The aim was a density of 3.544 g/cm³ for InHF2 (P4/mmm), within 0.010 g/cm³, by adjusting the biaxial strain in the (001) plane. All runs were PBE calculations in CP2K 2026.2. I should mention that I'm limited to -1.5, 0, +1.5 and +3 %, and runs at any other setting aren't possible.

The first run, at 0 %, gave 3.735 g/cm³. Because stretching a crystal usually lowers its density, a value that is too high tells you which side of the range to search. I therefore went to +1.5 % and got 3.634 g/cm³.

A straight line through the last two runs reaches the target at about +2.8 %. The nearest available setting is +3 %, which gave 3.537 g/cm³. That falls within the tolerance, so no further runs were needed.